The task here is to find the share of P replaced by Sb at which the lattice parameter a of AlGaAsP (R3m) comes to 7.09 Å, within 0.02 Å. We answer it by calculation with PBEsol in ABINIT. Only a discrete set of settings can be examined here, namely 0, 33.3, 66.7 and 100 %.

At 100 %, the starting point, the result is 7.22 Å. A value that is too high at the very edge of the range leaves only one side to search. Of the settings on that side, 33.3 % comes next. It gives 6.94 Å. A straight line through the last two points meets the target at about 69 %. The nearest available setting, 66.7 %, yields 7.08 Å. This is close enough to the target, and no further run is needed.